Candidates: 13 antimony-doped crystals. Target: a substitution energy of 4.00 eV, within 0.10 eV. Method r2SCAN, code VASP, one candidate per run. The table lists the distance to the site's neighbours of every candidate, taken from earlier calculations.

```
candidate  crystal structure                      defect  mean distance to neighbours (Å)
Zn2TeSe                P-4m2  Sb-doped, cell of 32 atoms                           2.5831
Si4Ge3Sn                  Cm  Sb-doped, cell of 32 atoms                           2.6115
Cd4TeSeS2               Pmm2  Sb-doped, cell of 32 atoms                           2.7718
SiGe3                   P3m1  Sb-doped, cell of 36 atoms                           2.6146
ZnHgS2                   R3m  Sb-doped, cell of 28 atoms                           2.6735
Si3Ge                 Pmc2_1  Sb-doped, cell of 32 atoms                           2.5836
CaAu2Ge2              I4/mmm  Sb-doped, cell of 25 atoms                           2.8277
Mg8SiGe3               Pm-3m  Sb-doped, cell of 24 atoms                           2.9124
NaSnN                 P6_3mc  Sb-doped, cell of 24 atoms                           2.1539
AlGa2As2P               Imm2  Sb-doped, cell of 30 atoms                           2.5944
Si7SnC8                F-43m  Sb-doped, cell of 32 atoms                           2.1031
YAl2Ge2                P-3m1  Sb-doped, cell of 30 atoms                           2.7237
Pt4SiGe                 Cmmm  Sb-doped, cell of 24 atoms                           2.6327
```

Earlier results for antimony-doped crystals show that those with a larger distance to the site's neighbours mostly have a lower substitution energy. This guides the choice.

Run 1 is Sb-doped Mg8SiGe3. Its substitution energy is 0.21 eV. To bring the value up, Sb-doped NaSnN is taken next, with a smaller distance to the site's neighbours of 2.1539 Å. It gives 1.17 eV. Too low. The next choice is Sb-doped Si7SnC8, whose distance to the site's neighbours is smaller at 2.1031 Å. It yields 4.02 eV. This crystal meets the criterion, so no further candidates are checked.